**Finding the strain along [0001] under uniaxial stress that gives MoSeS (P-6m2) a target volume per atom**

This section finds the strain along [0001] under uniaxial stress that gives MoSeS (P-6m2) a volume per atom of 18.49 Å³. The tolerance is 0.02 Å³. PBE+D3(BJ) calculations in GPAW are used. Runs are possible only at -1, -0.5, 0, +0.5 and +1 %.

At -1 %, the first run gives 18.25 Å³. The last result is too low, and stretching a crystal usually gives it more volume. The next setting is -0.5 %. It yields 18.33 Å³. Drawing a straight line through the last two results gives about +0.50 %. At +0.5 %, the nearest setting, the result is 18.50 Å³. This is within the tolerance, so the search ends.

The table below lists all runs in the order they were made.

| strain (%) | volume per atom (Å³) |
|---|---|
| -1 | 18.25 |
| -0.5 | 18.33 |
| 0.5 | 18.50 |